Finding the biaxial strain in the (0001) plane that gives SiC (wurtzite) the wanted band gap

The goal is a band gap of 4.00 eV for SiC (wurtzite), within 0.01 eV. We change the biaxial strain in the (0001) plane and calculate the band gap with PBE0, using Quantum ESPRESSO. The crystal structures were relaxed beforehand with another method, PBE. You can run the calculation at -0.75, 0, +0.75 and +1.5 %, but at no other setting.

The first run is at 0 %. It gives 3.92 eV. The result is below the target. To find the direction, we run at -0.75 %. This gives 3.83 eV.

A straight line through the last two runs reaches the target at about +0.67 %. The nearest available setting is +0.75 %. It gives 4.00 eV. This is close enough to 4.00 eV. We stop after three runs.